Question: which strain along [001] under uniaxial stress gives Zn5Te4Se (Cm) a volume per atom of 26.92 Å³, to within 0.02 Å³? Runs with VASP at the PBEsol level settle it. The possible settings are 0, +1, +2 and +3 %, and no others.

The first run, at 0 %, gives 26.77 Å³. So far the result is too low, and stretching a crystal usually gives it more volume. The search therefore moves to +2 %, with 27.05 Å³. A straight line through the last two runs reaches the target near +1.1 %. The nearest available setting, +1 %, gives 26.91 Å³. That is within tolerance, so no further run is needed. The search took three runs.